Problem: for PbSe2 (I4/mcm), which share of Se replaced by S brings the lattice parameter c to 7.64 Å within 0.01 Å? Each trial is an LDA calculation in SIESTA 5.4.2. The search is restricted to 0, 25, 50, 75 and 100 %, since no other settings can be run.

The first run, at 25 %, gives 7.66 Å.

One run above the target fixes no direction, so a second is made at 50 %, giving 7.59 Å. The target 7.64 Å falls between the results for the adjacent settings 25 % and 50 %, and neither lies within the tolerance. The closest result is 7.66 Å, for 25 %. A linear estimate gives about 32 %.